### Crystals of space group Imm2 screened for a target density

There are 11 crystals of space group Imm2 to choose from. We look for one with a density of 3.397 g/cm³, within 0.200 g/cm³. The density is calculated with PBEsol in VASP, one candidate at a time. Each candidate comes with a known mean atomic mass. Here are the values.

```
candidate	mean atomic mass (u)
MgZn2SeS2	50
Al3In2P5	47
NbW3Si7Ge	76
Ga2In3SbAs4	91
SiSnC2O8	25
NbSbAs2I2	103
Zr2Pb4Sb2O13	70
Ta2NbWO8	64
In2MoB2	69
Al2BP3	26
FeCoS2	45
```

The choice is guided by earlier results for crystals of space group Imm2. In those, the mean atomic mass and the density mostly increase together. A higher mean atomic mass therefore points to a higher density. The first candidate is Zr2Pb4Sb2O13. Its density comes out as 7.992 g/cm³. Too high. We move to a lower mean atomic mass and choose SiSnC2O8 (25 u). The result is 3.594 g/cm³. SiSnC2O8 meets the target with 3.594 g/cm³. The search took two runs.